# A crystal with the wanted volume per atom among crystals of space group P1

Among 10 crystals of space group P1, I'm looking for one whose volume per atom comes to 10.74 Å³, within 0.60 Å³. Method: PBE+D3(BJ) in the unnamed plane-wave code, one candidate per run. For reference, the mean atomic mass of each candidate, known beforehand:

| candidate | mean atomic mass (u) |
|---|---|
| MgH14C2S2N2O10 | 10.1 |
| PbHNO4 | 40.9 |
| Zn2H10C8O11 | 13.3 |
| MoSe2 | 84.6 |
| WS2 | 82.7 |
| WSe2 | 113.9 |
| WBrCl3O | 64.3 |
| Sn5Se4S6 | 73.5 |
| Sn5Se6S4 | 79.7 |
| MoS2 | 53.4 |

The choice leans on earlier results for crystals of space group P1, where a higher mean atomic mass has mostly meant a larger volume per atom.

I started with MoSe2, which gives a volume per atom of 19.73 Å³. The result is above the target, so the next candidate should have a lower mean atomic mass. PbHNO4 has 40.9 u and comes out at 14.14 Å³. The last two results, joined by a straight line, point to a mean atomic mass of about 14.3 u. Among the candidates left, Zn2H10C8O11 is nearest, with 13.3 u, and gives 10.02 Å³. Nothing found after three runs. The goal was 10.74 Å³, and the results point to a mean atomic mass somewhere between 13.3 u and 40.9 u. No candidate left to try sits in that range. The nearest value came from Zn2H10C8O11, with 10.02 Å³.